Among 8 crystals that contain strontium, we look for an effective hole mass of 0.502 mₑ, allowing a tolerance of 0.050 mₑ. The effective hole mass is computed with rVV10 in the unnamed code, one candidate at a time. The table below lists the band gap of the candidates, as obtained in earlier calculations.

| candidate | structure | band gap (eV) |
|---|---|---|
| Sr3PbO4 | Amm2 | 1.7 |
| SrSnO2 | Cmc2_1 | 1.0 |
| SrPbO2 | Pmc2_1 | 1.1 |
| SrSnO2 | P4mm | 1.3 |
| Sr3PbO4 | I4mm | 2.2 |
| SrSnBr4 | P4/nmm | 2.3 |
| SrPb3O4 | I4mm | 1.6 |
| Sr2GeSnF8 | P4mm | 3.7 |

Among crystals that contain strontium, a larger band gap has mostly gone together with a larger effective hole mass in earlier results, and the choice of candidates is guided by this.

For Sr3PbO4 (Amm2), the first candidate, the effective hole mass comes out as 0.217 mₑ. With the result below the target, we continue with Sr3PbO4 (I4mm), whose band gap is larger at 2.2 eV. It gives 0.477 mₑ. This value agrees with the target of 0.502 mₑ within the tolerance, so this crystal is the one looked for.